### Screening crystals of space group P-3m1 that contain oxygen for a target band gap

Using VASP 6.6.1 with rev-vdW-DF2, we calculate the band gap of 11 crystals of space group P-3m1 that contain oxygen, one at a time, until one reaches 0.75 eV within 0.09 eV.

Earlier calculations give the mean nearest-neighbour distance of each candidate, listed below.

```
candidate  mean nearest-neighbour distance (Å)
TiN2O6F2                                 1.416
TiAs2O6F2                                1.715
TiP2O6F2                                 1.564
Fe2Ge2O5                                 1.992
Mg3H4O5                                  1.347
Ge2Sb2O5                                 2.298
Ga2Ge2O5                                 2.133
Mn2Ge2O5                                 2.040
Cd2Sb2O5                                 2.306
Ga2Cd2O5                                 2.133
TiSb2O6F2                                1.888
```

We are guided by a trend from earlier results for crystals of space group P-3m1 that contain oxygen: a larger mean nearest-neighbour distance mostly comes with a smaller band gap.

The first result, for Cd2Sb2O5, is 0.00 eV. The result is below the target. Next is Ga2Cd2O5, with a smaller mean nearest-neighbour distance of 2.133 Å, giving 0.70 eV. This crystal fits the search, and no further candidates need to be checked.